Using VASP with G0W0@PBEsol, we screen 11 crystals of two elements one by one for a minimum direct gap of 3.8 eV within 0.3 eV. The calculations use structures previously relaxed with PBEsol. The table gives the known mean atomic mass of every candidate.

| candidate | mean atomic mass (u) |
|---|---|
| Al2O3 (R3m) | 20 |
| BaO (NiAs type) | 77 |
| SiO2 (I-42d) | 20 |
| KCl (rock salt) | 37 |
| NaF (P6_3/mmc) | 21 |
| Li2S (antifluorite) | 15 |
| PbSe (zinc blende) | 143 |
| NaI (rock salt) | 75 |
| HfC (zinc blende) | 95 |
| BP (zinc blende) | 21 |
| AlN (wurtzite) | 20 |

Among crystals of two elements, a higher mean atomic mass has mostly gone with a smaller minimum direct gap in earlier results, and this guides the search.

First, BP is calculated: 4.3 eV.

Too high. A higher mean atomic mass is needed, so KCl (mean atomic mass 37 u) is calculated, giving 8.1 eV.

KCl departs from the expected trend, moving away from the target. Factors beyond the mean atomic mass matter, and the search continues. To lower the result, the next candidate has a higher mean atomic mass: HfC at 95 u, yielding 0.7 eV.

From a straight line through the last two points, the target lies at a mean atomic mass near 71 u. We calculate NaI (75 u) and obtain 5.7 eV.

A straight line through the last two results puts the target at a mean atomic mass of about 83 u. Of the remaining candidates, BaO (77 u) comes nearest and gives 3.7 eV.

The search stops here: this is the crystal sought.